Which strain along [111] under uniaxial stress gives Ba2YNbO6 (Fm-3m) the volume per atom we want

This search looks for the strain along [111] under uniaxial stress that gives Ba2YNbO6 (Fm-3m) a volume per atom of 15.483 Å³, within 0.010 Å³. All runs use MACE-MPA-0 in MACE. Runs can only be done at the following settings: -4.5, -3, -1.5 and 0 %.

At 0 %, the first calculation gives 15.673 Å³. The value so far is too high. Since stretching a crystal usually gives it more volume, the next setting to try is −3 %, and it gives 15.488 Å³. With that, the result is inside the tolerance and no further runs are needed.